We have 9 crystals that contain cadmium. We want one whose formation energy is -1.800 eV/atom, give or take 0.070 eV/atom. The formation energy comes from MACE-MPA-0 calculations in MACE 0.3.16, one crystal after another. Each candidate's volume per atom has been calculated before. The values are listed below.

| candidate | volume per atom (Å³) |
|---|---|
| MgCdCuO3 (Cm) | 13.504 |
| MgZn2CdO4 (P3m1) | 13.412 |
| HfCd (P4/nmm) | 21.995 |
| MgAl4CdS8 (F-43m) | 19.480 |
| Cd4CuAuSn4 (C2) | 24.235 |
| MgCdSn2O6 (Cm) | 13.513 |
| Mg2ZnCdSe4 (P4mm) | 21.351 |
| CdSnPb4Te6 (P-3m1) | 33.773 |
| Cd2SnO4 (Imma) | 14.553 |

Among crystals that contain cadmium, earlier results link volume per atom and formation energy: those with a larger volume per atom mostly have a higher formation energy. This helps us pick. The first candidate is CdSnPb4Te6. Its formation energy comes out at -0.390 eV/atom. Above the target. Next candidate: MgAl4CdS8, with a smaller volume per atom of 19.480 Å³. Result: -1.069 eV/atom. This is too high. So the next crystal should have a smaller volume per atom. We take MgZn2CdO4, with volume per atom 13.412 Å³. It gives -1.738 eV/atom. That matches the target. The search stops here.